Search among crystals of space group P3_221 for a given mean nearest-neighbour distance

The question is which of 9 crystals of space group P3_221 has a mean nearest-neighbour distance of 1.7495 Å, within 0.0400 Å. The mean nearest-neighbour distance is calculated with PET-OMat-S+D3(BJ) in UPET, one candidate after the other. The mean atomic mass is already known for each candidate:

| candidate | mean atomic mass (u) |
|---|---|
| Se | 79.0 |
| GeO2 | 34.9 |
| TeSe | 103.3 |
| HgTe | 164.1 |
| SnO2 | 50.2 |
| HgSe | 139.8 |
| HgO | 108.3 |
| SiO2 | 20.0 |
| HgS | 116.3 |

The search relies on a rule for crystals of space group P3_221. From earlier results, those with a higher mean atomic mass mostly show a larger mean nearest-neighbour distance.

Candidate 1 is SiO2, with a result of 1.6232 Å. This is too low. So a crystal with a higher mean atomic mass is next: GeO2, with 34.9 u. It gives 1.7626 Å. The search is complete. This is the crystal it was looking for.